At what biaxial strain in the (0001) plane does the elastic constant C44 of AlBN2 (R3m) reach 120.4 GPa, within 0.5 GPa? Calculations with PBEsol in Quantum ESPRESSO 7.5 answer this. The choice of setting is limited to -1.5, 0, +1.5 and +3 %.

A first calculation at 0 % gives 116.2 GPa. That is too low. One run does not show which way to go, so we try +3 %. This gives 122.0 GPa. A straight line through the last two results points to +2.2 %. The nearest setting we can use is +1.5 %. It gives 120.7 GPa. With 120.7 GPa, the run at +1.5 % meets the target of 120.4 GPa. In total, three runs were needed.